In this protocol the biaxial strain in the (001) plane is varied until the volume per atom of TaNb2C3 (Immm), calculated with r2SCAN in the unnamed plane-wave code, matches 11.346 Å³ within 0.030 Å³. Within the present set of calculations, the setting can take only the values -2, -1, 0, +1 and +2 %, and values in between are not accessible.

A first calculation at -2 % gives a value of 10.905 Å³. As the current result is too low and stretching a crystal usually gives it more volume, the search continues on the side this indicates, with -1 %. That run gives 11.052 Å³.

Drawing a straight line through the two most recent results, we estimate that the target is reached near +1.0 %. We therefore run at +1 %, the closest available setting, and obtain 11.363 Å³. This lies within the tolerance around the target of 11.346 Å³, so the search ends here after three runs.